The target is a density of states near the Fermi level of 0.36 states/eV per atom, within 0.02 states/eV per atom, among 8 crystals that contain titanium. The density of states near the Fermi level is obtained for one candidate at a time from r2SCAN calculations in GPAW 26.7.0. The table below gives, for each candidate, the volume per atom from earlier calculations.

\begin{tabular}{lr}
\hline
candidate & volume per atom (Å³) \\
\hline
Ti2SiGe (C2/m) & 15.20 \\
Ti3Nb2Ru5 (P2/m) & 14.99 \\
TiTaVC3 (Imm2) & 10.14 \\
Na2TiWO6 (P4/mmm) & 11.53 \\
TiNbCu4 (Amm2) & 13.53 \\
Ba2TiNbO6 (P4/mmm) & 13.35 \\
TiIn (P4/mmm) & 18.85 \\
TiMo (R-3m) & 16.19 \\
\hline
\end{tabular}

Within crystals that contain titanium, earlier results show a higher density of states near the Fermi level mostly accompanying a larger volume per atom, which guides the selection.

For TiMo, the first candidate, the calculated density of states near the Fermi level is 1.15 states/eV per atom.

As the value exceeds the target, the next candidate is chosen with a smaller volume per atom. This is TiTaVC3 (10.14 Å³), which yields 0.37 states/eV per atom.

This identifies the crystal sought, after two runs.